At which biaxial strain in its plane does the minimum direct gap of Bi2Te2S (single layer) come to 1.91 eV, within 0.02 eV? I answered this with GLLB-SC calculations in GPAW. The geometries were relaxed with PBE in a separate step before I ran these calculations. The available settings are 0, +1, +2 and +4 %. No runs are possible between or beyond these values.

The search began at 0 %, with a result of 1.99 eV.

The first run, made at the limit of the available settings, produced a value that was too high. All remaining candidates therefore lay on one side of it, and of these I took +1 %, which gave 1.91 eV. Since this lies within the tolerance, no further runs were needed. The search took two runs in total.